At which share of Cd replaced by Zn does the lattice parameter c of Cd4TeSeS2 (Pm) come to 7.01 Å, within 0.03 Å? The search answers this with PBEsol calculations in VASP. Calculations are available only at 0, 37.5, 50, 75 and 100 %.

At 50 %, the first run gives 7.16 Å. This is above the target. A second point is needed to see the trend. At 0 % the value is 7.41 Å. A linear estimate from the last two runs puts the target near 80 %. The closest setting that can be used is 75 %. The run there gives 6.99 Å. This value is close enough to the target. The search is complete.